Question: at which biaxial strain in the (10-10) plane does the in-plane stress of LaCuO2 (R-3m) reach -1.73 GPa, within 0.30 GPa? We answer this with PET-OMat-S calculations in UPET 0.3.1. The list of possible settings is fixed: -1.6, -0.8, +0.8 and +1.6 %. Runs at other settings are not possible.

Starting point: +0.8 %. This gives 1.47 GPa. So far the result is too high. From physics, more stretching needs more tensile stress. The next setting is chosen on the side this points to. -1.6 % gives -3.18 GPa. The last two runs suggest, by a straight line, a setting of about -0.85 %. The closest we can use is -0.8 %. It gives -1.59 GPa. That is close enough to -1.73 GPa. We stop after three runs.